The aim is to find the share of Ga replaced by Al at which Ga2AsN (P-4m2) has a density of 4.4 g/cm³, to within 0.1 g/cm³. I use revPBE+D3(BJ) in CP2K 2026.2. Runs are available at 0, 25, 50, 75 and 100 % and at no other settings.

The first run, at 100 %, gives 3.9 g/cm³. My first run used the setting at one end of the range, and its result came out too low. That leaves only settings on one side, so I ran 50 % next, which gives 4.8 g/cm³. Drawing a straight line through the last two results puts the target near 72 %. At 75 %, the nearest setting, I obtain 4.4 g/cm³. It matches the target of 4.4 g/cm³ within the tolerance. Search complete.